The aim here is to find the biaxial strain in the (11-20) plane at which the band gap of LaCuO2 (R-3m) reaches 2.064 eV, within 0.020 eV. The calculations use PBEsol in the unnamed plane-wave code. Only the settings -3, -1.5, 0, +1.5 and +3 % were available for the calculations.

We start at 0 %, which gives 2.378 eV. That is too high, and one run does not tell us which way to go, so a second run follows at +1.5 %. It gives 2.406 eV.

The last step went the wrong way, so we go to the other side, to -3 %. It gives 2.065 eV. That is close enough to the target of 2.064 eV, and the search stops after three runs.